The aim is to identify the pressure for which B2PN (Cmm2) exhibits a lattice parameter c of 5.032 Å within 0.001 Å. The calculations employ PET-OMAD-S+D3(BJ) as implemented in UPET 0.3.1. In the present work, only the settings 0, 1.5, 3, 4.5 and 6 GPa were accessible to calculation.

The first run, at 0 GPa, gives 5.040 Å. The current value is too high. As pressure usually shortens the lattice parameters, the appropriate next setting is 3 GPa, for which the calculation returned 5.028 Å.

A linear estimate based on the last two runs places the target near 2.0 GPa. The closest available setting is 1.5 GPa, which yields 5.032 Å. The result agrees with the target of 5.032 Å within the tolerance, which concludes the search.